## Finding the strain along [0001] under uniaxial stress at which Ba2MnSnO6 (P-3m1) reaches a target volume per atom

At which strain along [0001] under uniaxial stress does the volume per atom of Ba2MnSnO6 (P-3m1) come to 15.817 Å³, within 0.010 Å³? This was determined from PBE calculations in VASP 6.6.1. Only the settings -1, -0.5, 0, +0.5 and +1 % are accessible in the present set of runs.

A first calculation at 0 % results in 15.878 Å³. At this stage the result was too high. It is known that stretching a crystal usually gives it more volume, so -1 % was chosen next, giving 15.751 Å³. At -0.5 %, the setting closest to the linear estimate of -0.48 %, the result is 15.814 Å³. The result agrees with the target of 15.817 Å³ within the tolerance, so the search stopped here.